Finding the share of Ti replaced by Sc that gives TiB2 (P6/mmm) a chosen mean nearest-neighbour distance

In this example we want to find the share of Ti replaced by Sc at which the mean nearest-neighbour distance of TiB2 (P6/mmm) comes to 1.968 Å, within 0.005 Å. We answer this with calculations using PET-OMAD-S in UPET. Only 0, 33.3, 66.7 and 100 % are available as settings for the runs, and any answer must be chosen from among them.

At 100 %, the starting point of the search, the result is 2.039 Å.

Since the first run sat at the edge of the available settings and its value was too high, all remaining candidates lie on one side. Of these, 33.3 % comes next, and it gives 1.968 Å. The result lies within the tolerance, which means the search is finished. Reaching 1.968 Å took two runs.